The target is a mean nearest-neighbour distance of 2.067 Å for Y3TaO7 (Cmcm), within 0.002 Å, and the setting to be found is the pressure. All runs use PBEsol in VASP. The available settings are limited to 0, 4, 8 and 16 GPa, and no runs are possible between or beyond them.

A first run at 0 GPa gives 2.086 Å. The value so far is too high. Since pressure usually brings the atoms closer together, the next run moves to 8 GPa, which gives 2.066 Å. That result is close enough to 2.067 Å, and the search stops.